Finding the biaxial strain in the (0001) plane at which SrCuSb (P6_3/mmc) reaches a set density

The density of SrCuSb (P6_3/mmc) should reach 5.63 g/cm³ within 0.01 g/cm³. The biaxial strain in the (0001) plane is varied to find the point. Method: r2SCAN, program: VASP 6.6.1. Calculations can be done for 0, +1, +2 and +3 % and for no other settings.

At +3 %, the first calculation gives 5.55 g/cm³.

The value so far is too low. It is known that stretching a crystal usually lowers its density. So the next setting is +2 %. It gives 5.63 g/cm³.

This is within the tolerance. The search ends here.